The question is this. Which of 11 sheets that contain tungsten has an ionisation energy of 9.0 eV, within 0.1 eV? The ionisation energy is calculated for one candidate at a time, with rev-vdW-DF2 in Quantum ESPRESSO. For each candidate, the mean nearest-neighbour distance has already been calculated. We collect these values here.

| candidate | form | mean nearest-neighbour distance (Å) |
|---|---|---|
| WMoTe4 | single layer | 2.737 |
| WMoSe4 | single layer | 2.538 |
| WCl2O2 | 2 layers | 1.987 |
| WS3 | 3 layers | 2.223 |
| WTeSe | 4 layers | 2.618 |
| WS2 | 2 layers | 2.417 |
| WO2F2 | 2 layers | 1.818 |
| W2SeS3 | 2 layers | 2.435 |
| WMoS4 | single layer | 2.411 |
| WSe2 | turned 180°, Se over Se | 2.542 |
| WTe2 | parallel, Te over Te | 2.735 |

The choice is guided by a trend. For sheets that contain tungsten, those with a larger mean nearest-neighbour distance mostly show a lower ionisation energy.

A first calculation, for WTe2, gives an ionisation energy of 4.9 eV. The value is too low. A smaller mean nearest-neighbour distance is called for, so WCl2O2 comes next (1.987 Å). The result is 8.1 eV. Too low. We move to a smaller mean nearest-neighbour distance and select WO2F2, with 1.818 Å. There the value is 9.0 eV. The search is complete after three runs. This is the crystal sought.